The question addressed is which pressure brings the mean nearest-neighbour distance of WS2 (R3m) to 2.402 Å, within 0.001 Å. Answers are obtained from PBE+D3(BJ) calculations carried out in GPAW. Calculations are available only at the following settings: 0, 1.5, 3 and 4.5 GPa.

Starting at 0 GPa, one obtains 2.408 Å. The result up to this point is too high. Given that pressure usually brings the atoms closer together, the setting 1.5 GPa is examined next. It gives 2.403 Å. This is within the tolerance around the target, and no further runs are needed. The search required two runs in total.